Target: a bulk modulus of 140.4 GPa within 7.0 GPa, among 11 crystals of space group P4/mmm. Each candidate was calculated individually with PBEsol using CP2K 2026.2. The table below lists the mean nearest-neighbour distance of each candidate as known from earlier calculations.

| candidate | mean nearest-neighbour distance (Å) |
|---|---|
| ScAlN2 | 2.1513 |
| InBiN2 | 2.4703 |
| ScAlP2 | 2.5776 |
| ScInN2 | 2.2844 |
| LiAs | 2.8185 |
| Al3Cu | 2.6472 |
| LiPb | 3.0894 |
| ScAlSb2 | 2.8836 |
| Sn2SN | 2.7062 |
| TaNbC2 | 2.2143 |
| ScAlAs2 | 2.6781 |

Within crystals of space group P4/mmm, earlier results link a larger mean nearest-neighbour distance to a lower bulk modulus in most cases. The candidates were chosen on this basis. The calculation for Al3Cu, taken first, yields 94.6 GPa. Too low. Moving to a smaller mean nearest-neighbour distance, the next candidate is InBiN2 (2.4703 Å), which yields 139.3 GPa. This crystal is the one sought, and the search ends after two runs.